For GaP (zinc blende), we seek the pressure at which the lattice thermal conductivity at 300 K equals 107.93 W/(m K) within 0.90 W/(m K), using PET-MAD-S 1.6 calculations in UPET. For reference, the available settings are 0, 0.5, 1 and 1.5 GPa, and no others.

We begin at 1.5 GPa, which gives 109.71 W/(m K). A value above the target at the outermost setting leaves settings on one side only. The next, 0.5 GPa, yields 100.36 W/(m K). With the target bracketed by 0.5 GPa and 1.5 GPa, the next setting is 1 GPa. It yields 105.23 W/(m K). No setting meets the target of 107.93 W/(m K). The neighbouring settings 1 GPa and 1.5 GPa give results on either side of it, and both fall outside the tolerance. Of these, 1.5 GPa comes closest at 109.71 W/(m K). Interpolating linearly, the target would be reached at about 1.30 GPa.